This search aims to find the share of Ta replaced by Ti at which TaC (rock salt) attains a density of 10.23 g/cm³, to within 0.60 g/cm³, using MACE-MPA-0 calculations in MACE 0.3.16. Only the settings 0, 33.3, 66.7 and 100 % were available for the calculations, and any answer must be drawn from them.

A first calculation at 100 % gives 4.89 g/cm³. With the first run at a limit of the range and its value too low, the search could move in one direction only. It turned next to 33.3 %, and the result was 11.38 g/cm³. With the target bracketed by the runs at 33.3 % and 100 %, the next calculation at 66.7 % gives 8.23 g/cm³. The target of 10.23 g/cm³ falls between the results for 33.3 % and 66.7 %, and since no setting lies between these two, the search stops here without success. Of the pair, 33.3 % comes closest, at 11.38 g/cm³. A linear estimate between the two gives about 45 %.